# Finding the strain along [001] under uniaxial stress at which Si7Sn3 (I-4m2) reaches a set transverse strain

At which strain along [001] under uniaxial stress does the transverse strain of Si7Sn3 (I-4m2) reach 0.538 %, within 0.060 %? GFN1-xTB calculations in tblite 0.8.0 answer this. Calculations are available only at -1.5, -0.75, +0.75 and +1.5 %.

At +1.5 %, the first run yields -0.550 %. The value so far is too low. Since a crystal that is stretched in one direction usually shrinks across it, the next run uses -0.75 %, which gives 0.281 %. Drawing a straight line through the last two points puts the target near -1.45 %. At -1.5 %, the nearest available setting, the value is 0.558 %. The result lies close enough to 0.538 %, within the tolerance, and the search is complete.